**Determination of the biaxial strain in the (001) plane at which LiAg3O2 (Ibam) attains a target band gap**

The aim was to find the biaxial strain in the (001) plane at which the band gap of LiAg3O2 (Ibam) reached 0.76 eV within 0.01 eV. This was determined from PBEsol calculations in VASP 6.6.1. The grid of settings comprised 0, +0.75, +1.5 and +2.25 % only.

Starting at +2.25 %, we obtained 0.73 eV.

The starting run was made at the end of the available range, and its value was too low. Only settings on one side were left, and +1.5 % was tried next. It gave 0.76 eV.

This agreed with the target of 0.76 eV within the tolerance, and no more runs were needed after two runs.